To find the pressure that gives HfSn3O8 (I-42m) a band gap of 2.19 eV within 0.02 eV, I ran optB88-vdW calculations in CP2K. These values rest on structures relaxed with r2SCAN. We can only run the calculations at 0, 2.5, 5, 7.5 and 10 GPa.

I started at 0 GPa, which gives 1.96 eV.

With the first run at the limit of the range giving a value that was too low, every remaining setting lies on one side of it. Next in line was 5 GPa, which gave 2.12 eV.

A straight line through the last two runs reaches the target at about 7.2 GPa. The nearest available setting is 7.5 GPa, which gives 2.20 eV.

The result is within the tolerance. The search is finished after three runs.